The task is to find the share of Mg replaced by Ti at which MgB2 (P6/mmm) has a lattice parameter c of 3.18 Å, within 0.02 Å. The runs use PBEsol in Quantum ESPRESSO 7.5. Runs can be done only at 0, 25, 50, 75 and 100 %.

To begin, 25 % is tried, giving 3.38 Å. The result lies above the target. To find the direction, a second run is made at 0 %: 3.49 Å. By a linear estimate from the last two runs, the target lies near 70 %. The closest setting available, 75 %, gives 3.24 Å. A straight line through the last two runs reaches the target at about 93 %. The nearest available setting is 100 %, which gives 3.19 Å. That result is close enough to the target of 3.18 Å, and the search stops after four runs.